To find the pressure at which IrSn2 (fluorite) attains a volume per atom of 20.76 Å³, within 0.02 Å³, we performed a series of PBEsol calculations with GPAW 26.7.0. Since runs are possible only at 0, 1, 2 and 3 GPa, the answer is restricted to these values.

The first calculation, at 0 GPa, gives 21.21 Å³.

It is known that pressure lowers the volume per atom. As the current result was too high, this pointed to 2 GPa as the next setting, and the run there gave 20.90 Å³.

A straight line through the last two results reaches the target at about 2.9 GPa. The nearest available setting is 3 GPa, which gives 20.75 Å³.

The result is thus within the tolerance, and the search concluded after three runs in total.